### Which share of Sc replaced by Lu puts the density of ScS (rock salt) where I want it

Using MACE-MPA-0 in MACE 0.3.16, I vary the share of Sc replaced by Lu until the density of ScS (rock salt) is 4.9 g/cm³ to within 0.3 g/cm³. The settings open to me are 0, 25, 50, 75 and 100 %, and nothing else.

Run 1 at 75 %: 7.5 g/cm³. Too high. With a single point I cannot tell the direction, so I tried 100 % as well and got 8.7 g/cm³. By a straight line through the last two results, the target lies at about 21 %. I ran the nearest setting, 25 %, and got 5.0 g/cm³. This is within tolerance, so the search ends after three runs.

I list every run so far below, in the order in which it was made.

| share replaced (%) | density (g/cm³) |
|---|---|
| 75 | 7.5 |
| 100 | 8.7 |
| 25 | 5.0 |